# A crystal with a target mean nearest-neighbour distance from a set of crystals of space group P-4m2

The aim is to find which of 9 crystals of space group P-4m2 has a mean nearest-neighbour distance of 2.100 Å, within 0.020 Å. The mean nearest-neighbour distance is calculated with LDA in VASP 6.6.1, one candidate at a time.

Each candidate's mean atomic mass is already available, as listed below.

| candidate | mean atomic mass (u) |
|---|---|
| RbGaCuAs2 | 74 |
| KGaCuAs2 | 64 |
| MgZnO2 | 30 |
| Zr3WO8 | 49 |
| CdZnS2 | 60 |
| CsGaCuAs2 | 83 |
| AlGaIn2As4 | 78 |
| LaNbO4 | 49 |
| Cu3PtAs2 | 89 |

Earlier results for crystals of space group P-4m2 show that those with a higher mean atomic mass mostly have a larger mean nearest-neighbour distance, which guides the choice. We start with KGaCuAs2, which gives 2.608 Å. The value is above the target. A candidate with a lower mean atomic mass, MgZnO2 at 30 u, gives 1.950 Å. Too low, so we move to a higher mean atomic mass: Zr3WO8, with 49 u, gives 2.105 Å. This is within tolerance of the target, 2.100 Å, so this crystal is the one sought. The search took three runs.